We look among 12 crystals that contain lead for one with an elastic constant C12 of 100 GPa, within 3 GPa. Each candidate is calculated separately with PET-OMat-S in UPET.

Earlier calculations give the volume per atom of each candidate, as listed in the table below.

| candidate | volume per atom (Å³) |
|---|---|
| Pb3Te2Se (P-6m2) | 33.900 |
| Ba3Pb2O7 (I4/mmm) | 17.605 |
| YRu3Pb2 (P6/mmm) | 20.711 |
| LiPb (CsCl type) | 22.687 |
| HgPbBi2 (P4/mmm) | 30.268 |
| Cd7Pb (P4/mmm) | 24.350 |
| ThIrPb (P-62m) | 23.921 |
| LiMg10Pb (P-62m) | 23.066 |
| Sn2PbTe2Se (P3m1) | 32.158 |
| CdPbTeSe (R3m) | 29.311 |
| Pt3Pb (Cu3Au type) | 17.585 |
| RhPb (NiAs type) | 21.268 |

For crystals that contain lead, earlier results suggest a simple rule: a larger volume per atom usually means a lower elastic constant C12. We let this rule steer the search.

For HgPbBi2, the first crystal we calculate, the elastic constant C12 is 52 GPa. As the value falls short of the target, the next candidate is chosen with a smaller volume per atom. This is ThIrPb (23.921 Å³), which yields 91 GPa. Drawing a straight line through the last two results, we expect the target at a volume per atom of roughly 22.456 Å³. We take LiPb (22.687 Å³) and obtain 17 GPa. The result for LiPb moved away from the target, against the rule of thumb. So the volume per atom is not all that counts, and we continue the search. With the value too low, the next choice is Pt3Pb, which has a smaller volume per atom of 17.585 Å³ and gives 152 GPa. A straight line through the last two results puts the target at a volume per atom of about 19.550 Å³. Of the crystals left, YRu3Pb2 comes nearest (20.711 Å³), and it gives 98 GPa. That makes it the crystal we set out to find.